# Finding the share of Al replaced by Sc that gives AlN (wurtzite) a chosen lattice parameter a

This search asks which share of Al replaced by Sc gives AlN (wurtzite) a lattice parameter a of 3.5299 Å, with a tolerance of 0.0300 Å. The answer comes from a series of calculations with PBEsol in Quantum ESPRESSO. Only 0, 25, 50, 75 and 100 % are available as settings for the runs, and any answer must be chosen from among them.

At 100 %, the starting point of the search, the result is 3.6903 Å.

Since the first run sat at the edge of the available settings and its value was too high, all remaining candidates lie on one side. Of these, 75 % comes next, and it gives 3.6169 Å.

Using a straight line through the last two points, we estimate that the target lies at about 45 %. The run at 50 %, the nearest available setting, yields 3.5373 Å.

This is close enough to 3.5299 Å to count as a match, so no further runs are needed. In total we made three runs.